The strain along [111] under uniaxial stress at which InP (zinc blende) reaches a target phonon-limited electron mobility at 300 K along the stress

For InP (zinc blende), we search for the strain along [111] under uniaxial stress at which the phonon-limited electron mobility at 300 K along the stress equals 4106 cm²/(V s) within 30 cm²/(V s). All runs use PBEsol in Quantum ESPRESSO. For the mobility, the bands were fitted to HSE06 in VASP, and the electron–phonon couplings come from a GGA in Quantum ESPRESSO. Only -2.4, -1.2, 0, +1.2 and +2.4 % are available as settings for the runs.

We start at 0 % and obtain 3726 cm²/(V s). Since the value is too low and the direction unknown, we add a run at +1.2 %. It returns 3967 cm²/(V s). The linear estimate from the last two runs points to about +1.9 %. We run at +2.4 %, the closest available setting, and obtain 4109 cm²/(V s). The result meets the target 4106 cm²/(V s) within the tolerance, and we stop here after three runs.